Dependence of the lattice parameter c of HfSn2S6 (C2/m) on pressure

At what pressure does the lattice parameter c of HfSn2S6 (C2/m) reach 8.566 Å within 0.030 Å? Runs with PET-OMat-S+D3(BJ) in UPET settle this. Calculations are available only at 0, 1.5, 3, 4.5 and 6 GPa, so the answer must be chosen from these settings.

The search begins at 0 GPa with a value of 8.666 Å. Because pressure usually shortens the lattice parameters, a value that is too high calls for a move to 1.5 GPa. That setting gives 8.510 Å. The target of 8.566 Å falls between the results for the neighbouring settings 0 GPa and 1.5 GPa, yet both miss it by more than the tolerance. The nearest result is 8.510 Å for 1.5 GPa. Linear interpolation places the target at about 1.0 GPa.